Task: find the share of S replaced by Te that brings the mean nearest-neighbour distance of GaCuS2 (I-42d) to 2.61 Å (tolerance 0.02 Å). Method: HSE06, program: the unnamed code. The set of settings for which results can be obtained is limited to 0, 25, 50, 75 and 100 %.

Starting at 25 % gives 2.35 Å. The value lies below the target. With only one run, the direction is unknown, so 50 % is tried next. It yields 2.39 Å. The value moved toward the target but did not reach it. Going further, to 100 %, gives 2.61 Å. The tolerance is met, so no further run is needed.

For reference, the runs are tabulated here in the order in which they were carried out.

| share replaced (%) | mean nearest-neighbour distance (Å) |
|---|---|
| 25 | 2.35 |
| 50 | 2.39 |
| 100 | 2.61 |